Screening of crystals of space group Pm-3m that contain bromine for density

Among 11 crystals of space group Pm-3m that contain bromine, a crystal is sought whose density equals 6.315 g/cm³, within 0.100 g/cm³. Each candidate is calculated in turn with r2SCAN in GPAW.

The table below gives the mean atomic mass of each candidate, which is available in advance.

```
candidate,mean atomic mass (u)
Ca3AsBr3,62.12
Na4Br3F,43.83
Na3LiBr4,49.44
CuAg3Br4,88.35
Li4BrCl3,26.75
Na4Br3Cl,45.89
Sr3AsBr3,82.50
K3BrO,42.64
Cu3AgBr4,77.27
NaLi3Br4,45.43
Li4Br3Cl,37.87
```

Guided by earlier results for crystals of space group Pm-3m that contain bromine, in which a higher mean atomic mass mostly came with a higher density, the search picks its candidates accordingly. Calculation begins with Ca3AsBr3, which gives 3.467 g/cm³. Since the result falls short of the target, the next candidate is CuAg3Br4, with a higher mean atomic mass of 88.35 u. Its result is 6.307 g/cm³. That crystal meets the target of 6.315 g/cm³, and the search stops here.